Here we search for the pressure that brings the lattice parameter a of Ti8CN3 (C222) to 5.7528 Å, to within 0.0050 Å. Each trial is a calculation with PBEsol in VASP 6.6.1. Only 0, 4, 8 and 12 GPa are available as settings for the runs, and any answer must be chosen from among them.

The first run is made at 0 GPa and gives a value of 5.8424 Å. Since the result so far is too high and since pressure usually shortens the lattice parameters, the sensible next step is 8 GPa. Running it gives 5.7795 Å.

If we draw a straight line through the two most recent results, it meets the target near 11.4 GPa. We therefore run at 12 GPa, the closest available setting, and get 5.7520 Å. The run at 12 GPa gives 5.7520 Å, which meets the target, and the search ends here after three runs.

The table below lists every run described above, in the order in which we carried them out.

```
pressure (GPa)   a (Å)
0               5.8424
8               5.7795
12              5.7520
```